## Tuning the volume per atom of AlGaAsP (Pmc2_1) by pressure

Using PBEsol in VASP 6.6.1, we look for the pressure at which the volume per atom of AlGaAsP (Pmc2_1) comes to 21.351 Å³, with a tolerance of 0.030 Å³. For this question, the available settings are 0, 0.5, 1, 1.5 and 2 GPa, and we cannot compute any values in between.

The first run, at 1.5 GPa, gives 21.108 Å³.

So far the result is too low. We know that pressure lowers the volume per atom. This points to 1 GPa, which yields 21.235 Å³.

A straight line through the last two runs reaches the target at about 0.54 GPa. The nearest available setting is 0.5 GPa, which gives 21.366 Å³.

Since the value is within the tolerance, the search ends.

The following table summarises each run of this search in the order it takes place.

```
pressure (GPa)  volume per atom (Å³)
1.5                           21.108
1                             21.235
0.5                           21.366
```